For TlPbI2Br (P4/mmm), we ask which pressure gives a volume per atom of 36.724 Å³, with a tolerance of 0.400 Å³, and answer it with PBEsol runs in VASP. Runs can be performed at 0, 1.5, 3 and 6 GPa, but not at any intermediate setting.

A first run at 0 GPa gives 44.673 Å³.
Because pressure lowers the volume per atom, a value that is too high points toward 3 GPa. That run gives 39.756 Å³.
Drawing a straight line through the latest two points puts the target near 4.8 GPa. At 6 GPa, the closest setting, the result is 36.766 Å³.
This matches the target of 36.724 Å³ within the tolerance, so the search ends.

The table below lists all runs described above, in the order in which they were made.

| pressure (GPa) | volume per atom (Å³) |
|---|---|
| 0 | 44.673 |
| 3 | 39.756 |
| 6 | 36.766 |